The task is to pick out, among 12 crystals of space group Pmm2, one with a band gap of 3.473 eV, within 0.200 eV. Each candidate is calculated in turn with r2SCAN in the unnamed code.

For every candidate, the formation energy is known from previous calculations, as the following table shows.

\begin{tabular}{lr}
\hline
candidate & formation energy (eV/atom) \\
\hline
AgAu3 & -0.0430 \\
ZrHfSn2O8 & -2.5668 \\
SrTi2PbO6 & -2.9987 \\
InAu3 & -0.1140 \\
SrZr2PbO6 & -3.1321 \\
Co2NiRuSi8 & -0.3819 \\
Hf3SiGe2Sn2O16 & -2.5723 \\
Ga2In2Sb3As & -0.2470 \\
Zn3CdS4 & -0.9423 \\
MnCd3Te4 & -0.5759 \\
AlAsPN & -0.1358 \\
SrHf2PbO6 & -3.1879 \\
\hline
\end{tabular}

Earlier results for crystals of space group Pmm2 offer a useful guide: among them, a higher formation energy mostly goes with a smaller band gap. That pattern shapes the choice of which candidate to try.

1. For MnCd3Te4, the first crystal tried, the result is 1.459 eV.
2. That is too low, so the next candidate should have a lower formation energy: ZrHfSn2O8, with −2.5668 eV/atom. It gives 3.568 eV.

That is within the tolerance, so this crystal is the one the search was looking for, found after two runs.